To find out which share of P replaced by As gives ZrP2S6 (P4_2/m) a longitudinal speed of sound of 3.05 km/s, within 0.04 km/s, we carry out a series of PBE calculations in the unnamed code. Calculations are available only at the following settings: 25, 50, 75 and 100 %.

The first run, at 25 %, gives 3.58 km/s.

Starting at the limit of the range, the first run gave too high a value. The remaining settings all lie on one side of it. Of these, 75 % comes next. Its run gives 3.08 km/s.

The result lies within the tolerance of the target value, so no further runs are needed.